We now ask which of 12 crystals that contain phosphorus has an estimated Vickers hardness of 5.72 GPa, within 0.20 GPa, calculating the estimated Vickers hardness for one candidate at a time with r2SCAN in VASP.

Before starting, we list the mean nearest-neighbour distance of each candidate, which is known from earlier calculations.

| candidate | mean nearest-neighbour distance (Å) |
|---|---|
| Ga2InAs2P (Imm2) | 2.4228 |
| AlInSbP (R3m) | 2.4899 |
| InBP2 (R3m) | 2.1275 |
| Ga2BAsP2 (I-4m2) | 2.2278 |
| Ga4AsP3 (Pm) | 2.3679 |
| GaAlP2 (P3m1) | 2.3629 |
| AlIn3P4 (P-43m) | 2.4506 |
| Ga4SbAs2P (P-42m) | 2.4463 |
| Ga4As3P (Amm2) | 2.4091 |
| Ga4AsP3 (I-42m) | 2.3700 |
| Ga4SbP3 (Amm2) | 2.3951 |
| BP (zinc blende) | 1.9624 |

Among crystals that contain phosphorus, a larger mean nearest-neighbour distance has mostly gone together with a lower estimated Vickers hardness in earlier results. We use this trend to decide which candidate to try next.

1. For the first candidate, Ga2BAsP2, the estimated Vickers hardness comes to 10.18 GPa.
2. Since the result is too high, GaAlP2 comes next. Its mean nearest-neighbour distance of 2.3629 Å is larger. The calculation gives 8.12 GPa.
3. This is too high, so a crystal with a larger mean nearest-neighbour distance is chosen next: Ga2InAs2P, with a mean nearest-neighbour distance of 2.4228 Å. It gives 6.45 GPa.
4. By a linear estimate from the last two results, the target should lie at a mean nearest-neighbour distance of about 2.4490 Å. The candidate left that comes nearest is AlIn3P4, with 2.4506 Å, and its result is 5.74 GPa.

That falls within the tolerance, so the search ends here with this crystal after four runs.